Which of 9 crystals of four elements has a transverse speed of sound of 3.391 km/s, within 0.070 km/s? This is answered by calculating the transverse speed of sound of one candidate at a time, with PET-OMat-S in UPET. For each candidate, the volume per atom is already known from previous calculations. These values are listed below.

| candidate | volume per atom (Å³) |
|---|---|
| HfNb2WO8 (C2/m) | 12.572 |
| Ni2CuAu3Sn2 (Amm2) | 17.206 |
| Ti4AlPbC2 (P-6m2) | 14.930 |
| NbCrW2N4 (P3m1) | 10.084 |
| InCuSeS (C2) | 23.590 |
| HfCo6Si3Ge3 (P-6m2) | 12.556 |
| TiVSiGe (Cm) | 14.781 |
| ZrNiRuSi2 (I-4m2) | 14.710 |
| Al2GaIn3Sb6 (P3m1) | 33.281 |

Among crystals of four elements, earlier results suggest that the transverse speed of sound mostly falls as the volume per atom rises. The search uses this to choose the next candidate. For the first candidate, NbCrW2N4, the calculation gives 3.861 km/s. That is above the target. The next candidate therefore has a larger volume per atom: ZrNiRuSi2, at 14.710 Å³, which gives 3.394 km/s. This crystal fits the search, and no further candidates are needed.